Among 13 crystals that contain strontium, a crystal is sought with an elastic constant C44 of 17.0 GPa, within a tolerance of 3.0 GPa. The elastic constant C44 of each candidate is calculated in turn with SevenNet-0+D3(BJ), using SevenNet.

The candidates, together with their formation energies from earlier calculations, are listed below.

| candidate | structure | formation energy (eV/atom) |
|---|---|---|
| CsSrI3 | cubic perovskite | −1.9260 |
| SrTaNO2 | P4mm | −2.4757 |
| SrLi3ScTe4 | P-43m | −0.9511 |
| SrLi3GaTe4 | P-43m | −0.6975 |
| SrLi3AlTe4 | P-43m | −0.7533 |
| SrZrI2O2 | P4mm | −2.5825 |
| BaSrZr2O6 | Fm-3m | −3.3259 |
| BaSr2MgGe2O8 | P-3m1 | −2.6082 |
| SrLi3InTe4 | P-43m | −0.7070 |
| SrCaHf2O6 | P4/mmm | −3.4260 |
| Sr2TaInO6 | P4/mmm | −2.7182 |
| SrZnNF | P4/nmm | −1.6438 |
| SrTaSbO6 | F-43m | −2.4487 |

Among crystals that contain strontium, a higher formation energy has in earlier results mostly gone together with a lower elastic constant C44. The search draws on this tendency.

For BaSr2MgGe2O8, the first candidate, the calculation yields 46.3 GPa. To lower the result, the search moves to a higher formation energy, selecting SrZnNF (−1.6438 eV/atom). The value obtained is 18.6 GPa. The result matches the target of 17.0 GPa, so this crystal is the one sought.